How to find the pressure that gives Cs4Ge3S3 (Fmm2) a wanted volume per atom

Using r2SCAN in VASP, we calculate the volume per atom of Cs4Ge3S3 (Fmm2) at several settings of the pressure, looking for the one that gives 35.02 Å³ within 0.10 Å³. Runs are available at 0, 0.5, 1 and 1.5 GPa and at no other settings.

Starting at 0 GPa, the calculation returns 36.92 Å³. It helps to recall that pressure lowers the volume per atom. With the value too high, this points us toward 1 GPa, which gives 34.96 Å³. This is within the tolerance of the target, so the search ends here after two runs.